Our goal is a lattice parameter c of 5.898 Å for Ni3PdGe4 (Pm), within 0.004 Å, and the setting we can change is the pressure. We find it by running PBE calculations in SIESTA 5.4.2. To answer this, we work with a short list of settings: 0, 1.5, 3, 4.5 and 6 GPa. No other settings can be used for the runs.

The first run, at 0 GPa, gives 5.957 Å.
The value so far is too high. We know that pressure usually shortens the lattice parameters, so the next setting should lie on the side this points to. We try 3 GPa, which gives 5.896 Å.
This run, at 3 GPa, gives 5.896 Å and so meets the target. We are done after two runs.